### Locating the biaxial strain in the (001) plane at which ZrTiCrN3 (Imm2) reaches a set maximum atomic spin moment

Question: at which biaxial strain in the (001) plane does the maximum atomic spin moment of ZrTiCrN3 (Imm2) reach 2.20 μB, within 0.01 μB? We answer it with calculations using PBE in Quantum ESPRESSO. The available settings are -2, -1, 0, +1 and +2 %. There are no runs at any other setting.

We start at 0 %. That gives 2.12 μB. -1 % next, since the result is too low and a single run shows no direction. It gives 2.08 μB. A straight line through the last two runs reaches the target at about +2.0 %. The nearest available setting is +2 %, which gives 2.20 μB. Inside the tolerance. The search finishes after three runs.